## Tuning the volume per atom of NbAs (I4_1md) by strain along [110] under uniaxial stress

Runs with r2SCAN in GPAW 26.7.0 are used to find the strain along [110] under uniaxial stress at which NbAs (I4_1md) reaches a volume per atom of 17.383 Å³. A deviation of up to 0.010 Å³ is accepted. The runs are limited to -2.25, -1.5, -0.75 and 0 %.

The search begins with a run at 0 %, which gives 17.578 Å³. The value so far is too high. We know that stretching a crystal usually gives it more volume. This points to -1.5 % as the next setting. It gives 17.443 Å³. A straight line through the two latest points suggests -2.17 %. Running at -2.25 %, as close as the settings allow, gives 17.383 Å³. This falls within the tolerance of the target value, 17.383 Å³. The search ends after three runs.

The table gives each run in the sequence in which it was done.

```
strain (%)	volume per atom (Å³)
0	17.578
-1.5	17.443
-2.25	17.383
```